## Screening crystals that contain tin for a chosen formation energy

The question is which of 9 crystals that contain tin has a formation energy of -0.77 eV/atom, within 0.08 eV/atom. The formation energy is calculated for one candidate at a time with PBEsol in Quantum ESPRESSO.

Earlier calculations already give the mean nearest-neighbour distance for every candidate, as listed here:

```
candidate      structure  mean nearest-neighbour distance (Å)
In2GeSnO7             Cm                                1.890
SnSiO4              Pmmm                                1.878
SnPb                R-3m                                3.414
Si3Sn               P2/m                                2.413
HfZnGeSnO6            R3                                2.056
MgSn2S3             Immm                                2.700
Ge2Sn              P-3m1                                2.509
SnNF        half-Heusler                                2.261
KCaNbSnO6          F-43m                                2.146
```

Among crystals that contain tin, earlier results indicate that a larger mean nearest-neighbour distance usually goes with a higher formation energy. That trend is used to guide the search.

SnSiO4 was calculated first and gives a formation energy of -2.04 eV/atom. Being too low, this calls for a candidate with a mean nearest-neighbour distance that is larger. Ge2Sn, at 2.509 Å, gives 0.04 eV/atom. A straight line through the last two results puts the target at a mean nearest-neighbour distance of about 2.263 Å. Of the remaining candidates, SnNF comes closest at 2.261 Å, and it gives -0.81 eV/atom. This is the one we were after, which ends the search after three runs.